**Tuning the electron affinity of SiGe (zinc blende) by varying the thickness of a hydrogen-capped film with (110) faces**

Search over thickness of a hydrogen-capped film with (110) faces for SiGe (zinc blende), target electron affinity 3.14 eV within 0.02 eV, using rSCAN in GPAW. All structures had been relaxed with PBEsol before these calculations. Choice of setting is restricted to 5.9, 9.8, 13.7 and 17.6 Å.

Run 1, at 17.6 Å, gives 3.56 eV.

Too high at the first run, which used the outermost setting. The next run therefore uses 13.7 Å and gives 3.50 eV.

The step went the right way but not far enough. 9.8 Å gives 3.39 eV.

Still short of the target. Continuing to 5.9 Å gives 3.13 eV.

The target of 3.14 eV is met within tolerance, so the search stops here.